The aim is to find the biaxial strain in the (010) plane at which the minimum direct gap of Ba2YGaS5 (Cmc2_1) equals 1.730 eV to within 0.006 eV. I use PBE calculations carried out with SIESTA. All structures were relaxed with PBEsol prior to the calculations reported here. For this question I was limited to -1.5, -1, -0.5 and 0 %.

I start at 0 % and obtain 1.674 eV. My first result, obtained at one limit of the settings, was below the target. With only one direction left to explore, I ran -1 % next and obtained 1.764 eV. A linear estimate from the last two points gives about -0.62 %. I therefore run at -0.5 %, the nearest available setting, and get 1.733 eV. The result agrees with 1.730 eV within the tolerance, which concluded the search. In total I made three runs.